We searched for the biaxial strain in the (0001) plane at which the volume per atom of Ti2SiPb (P-6m2) equals 19.77 Å³ to within 0.02 Å³. All runs used PBE as implemented in CP2K 2026.2. The accessible settings are restricted to -1.5, -1, -0.5 and 0 %.

At 0 %, the first calculation gave 20.11 Å³. So far the result is too high. It is known that stretching a crystal usually gives it more volume. The search therefore moves to -0.5 %. There the value is 20.00 Å³. A linear estimate from the last two runs places the target near -1.55 %. We used the nearest available setting, -1.5 %, and obtained 19.78 Å³. This lies within the tolerance of the target value. No further runs are needed.